## The formation energy of crystals of three elements: looking for a match

Calculations with MACE-MPA-0 in MACE 0.3.16 are used to identify which of 14 crystals of three elements reaches a formation energy of -1.30 eV/atom, within 0.10 eV/atom. The candidates are treated one at a time.

Each candidate's mean nearest-neighbour distance is known from earlier work of this kind and is shown in the following table.

```
candidate         structure  mean nearest-neighbour distance (Å)
ZnCoTe2                P3m1                               2.5526
CaNbO3     cubic perovskite                               2.1864
TaNbO4               Pmn2_1                               1.9920
Be4TeO7               F-43m                               1.6672
Sc2AlSi2               Immm                               2.5748
NbMoN2                 Imm2                               2.1801
Al2CoNi             Heusler                               2.4846
ZrVN2                P4/mmm                               2.2022
InBO3                  Pmmn                               1.5004
Mg4As2Te             P4/mmm                               2.7810
Zn4GeS6                  Cc                               2.3021
Pd2Si3Ge              Pn-3m                               2.5532
ZrHfO4               P2_1/c                               2.1010
Hf5Al2C3               R-3m                               2.4083
```

In crystals of three elements, as earlier calculations show, a larger mean nearest-neighbour distance mostly coincides with a higher formation energy. The search takes this tendency as its guide.

For TaNbO4, the first crystal examined, the result is -2.69 eV/atom.

Since the value is too low, the next candidate should have a larger mean nearest-neighbour distance. Al2CoNi, with 2.4846 Å, gives -0.61 eV/atom.

The target should lie near a mean nearest-neighbour distance of 2.3212 Å, by a straight line through the last two results. Zn4GeS6 has 2.3021 Å, the nearest value left. The calculation gives -0.60 eV/atom.

The outcome for Zn4GeS6 runs against the rule of thumb and takes the value away from the target. Other factors besides the mean nearest-neighbour distance must play a part, and the search continues. Since the value is too high, the next candidate should have a smaller mean nearest-neighbour distance. ZrHfO4, with 2.1010 Å, gives -3.60 eV/atom.

A linear estimate from the last two results gives a mean nearest-neighbour distance of about 2.2552 Å. ZrVN2 is nearest among those left. Its mean nearest-neighbour distance is 2.2022 Å, and it gives -1.30 eV/atom.

This crystal is therefore the one sought, and the search ends here.